We look for the strain along [100] under uniaxial stress at which YScTa2O8 (P2) has a volume per atom of 11.706 Å³, within 0.009 Å³. The runs use LDA in VASP. Runs can be carried out at -1.5, -0.75, 0, +0.75 and +1.5 % and at no other setting.

The first run, at −0.75 %, gives 11.658 Å³. Too low. To find the direction, a second run follows at +0.75 %, with the result 11.537 Å³. Fitting a straight line to the last two runs gives roughly −1.35 %. The closest setting is −1.5 %, where the value is 11.700 Å³. The tolerance is met, so no further run is needed.